**Films with (100) faces screened for a given ionisation energy**

This search went through 9 films with (100) faces to find one with an ionisation energy of 4.5 eV, within 0.1 eV, with the ionisation energy obtained for each candidate in turn from RPBE calculations in SIESTA. Before these calculations, the structures were relaxed with PBEsol. The table below gives the band gap for each candidate, taken from calculations made earlier.

\begin{tabular}{lrrr}
\hline
candidate & crystal structure & film & band gap (eV) \\
\hline
YCrO3(100) & Pnma & 11.1 Å & 0.6 \\
GaInN2(100) & Pmn2\_1 & 5.0 Å & 0.7 \\
Ga2O3(100) & C2/m & 11.9 Å & 2.3 \\
ZnCdHgTe3(100) & Imm2 & 6.7 Å & 1.5 \\
Nb2O5(100) & C2/m & 12.9 Å & 1.2 \\
Si3Ge2(100) & C2/m & 9.8 Å, H-capped & 1.1 \\
KAg2SbTe4(100) & I-42m & 14.6 Å & 0.5 \\
ZrO2(100) & P4\_2/nmc & 3.6 Å & 3.5 \\
NaZnSb(100) & P4/nmm & 11.0 Å & 0.2 \\
\hline
\end{tabular}

Earlier results for films with (100) faces showed that those with a larger band gap mostly had a higher ionisation energy, and this guided the choice of candidates.

1. We started with KAg2SbTe4(100), which gave 3.9 eV.
2. Since the value was too low, the next candidate had a larger band gap. This was Si3Ge2(100), with a band gap of 1.1 eV, and it gave 4.5 eV.

This was the crystal in question, found after two runs.